**Finding the strain along [111] under uniaxial stress that gives MgTe (rock salt) a chosen density**

At what strain along [111] under uniaxial stress does the density of MgTe (rock salt) reach 4.982 g/cm³, within 0.005 g/cm³? Calculations with PBE+D3(BJ) in VASP answer this. Calculations can be done for -2, -1, 0, +1 and +2 % and for no other setting.

The first setting tried is +1 %. It yields 4.954 g/cm³. So far the result is too low. We know that stretching a crystal usually lowers its density. That points to -1 %, which gives 5.005 g/cm³. By a linear estimate, the target lies at about -0.1 %. The closest available setting is 0 %, and it gives 4.980 g/cm³. This is within the tolerance. The search ends.